Among 8 crystals of space group P6_3mc that contain sulfur, we look for one whose band gap is 0.34 eV, to within 0.08 eV. Each candidate is calculated in turn with PBEsol+D3(BJ), using GPAW. The geometry of each crystal comes from an earlier relaxation with r2SCAN, which is a different method from the one used here.

Before any calculation, we have the mean atomic mass of each candidate, as listed below.

```
candidate  mean atomic mass (u)
HgS                         116
SrSnS3                       61
CdS                          72
ZnHgS2                       83
ZnS                          49
MgS                          28
CuS                          48
Zn2SeS                       60
```

In earlier results for crystals of space group P6_3mc that contain sulfur, the crystals whose mean atomic mass is higher mostly have a band gap that is smaller. This trend guides the choice.

First we calculate MgS, which gives 3.29 eV. Too high. Following the rule of thumb, we choose ZnHgS2, whose mean atomic mass of 83 u is higher, and find 0.38 eV. With this, the crystal that matches the target of 0.34 eV has been found.